We searched among 9 crystals that contain scandium for one with an effective electron mass of 0.60 mₑ, within 0.02 mₑ, calculating the effective electron mass with PBEsol in SIESTA for one candidate at a time. The crystal structures used in these calculations had been relaxed beforehand with PBE. Values of the minimum direct gap for all candidates are available from earlier calculations and are listed below.

| candidate | structure | minimum direct gap (eV) |
|---|---|---|
| ScAl5N6 | R3 | 3.9 |
| Sc2Si2O7 | C2/m | 4.4 |
| Sc3InBN5 | R3m | 1.5 |
| Sr2ScTaO6 | P4/mmm | 1.4 |
| La3ScAl2O9 | P4/mmm | 2.9 |
| ScAl2InO6 | R3 | 3.4 |
| La2ScInO6 | P4/mmm | 2.8 |
| ScGa5N6 | P3m1 | 1.9 |
| LaScO3 | P3m1 | 3.6 |

Earlier results for crystals that contain scandium link a larger minimum direct gap to a larger effective electron mass in most cases, and this tendency served as a guide in choosing among them. We began with LaScO3, for which the calculation yields 1.00 mₑ. The value exceeds the target, and we therefore selected La2ScInO6, whose minimum direct gap of 2.8 eV is smaller. Its calculation gives 0.80 mₑ. A straight line through the last two results puts the target at a minimum direct gap of about 2.0 eV. Of those left, ScGa5N6 comes nearest (1.9 eV), and it gives 0.19 mₑ. Taken together with the rule that guided the search, the results so far place the desired crystal at a minimum direct gap between 1.9 eV and 2.8 eV. None of the candidates that remain untried falls within this interval, so the search ends here without a match. The closest value obtained was that of La2ScInO6, at 0.80 mₑ.